### Finding the biaxial strain in the (001) plane that gives GaAlAs2 (P-4m2) a chosen mean nearest-neighbour distance

I want to find the biaxial strain in the (001) plane at which GaAlAs2 (P-4m2) has a mean nearest-neighbour distance of 2.4152 Å, within 0.0020 Å. For this I use GFN1-xTB in tblite. For this question I work with the settings -4.5, -3, -1.5 and 0 % only, because those are the ones at which a run can be done.

Starting at 0 %, I find 2.4467 Å. The current result is too high. I use the fact that stretching a crystal usually moves its atoms apart, so −3 % is the natural next step. It gives 2.4258 Å. Drawing a straight line through the last two results, I expect the target near −4.5 %. I take the closest available setting, −4.5 %, and get 2.4154 Å. This is close enough to the target of 2.4152 Å, and the search ends after three runs.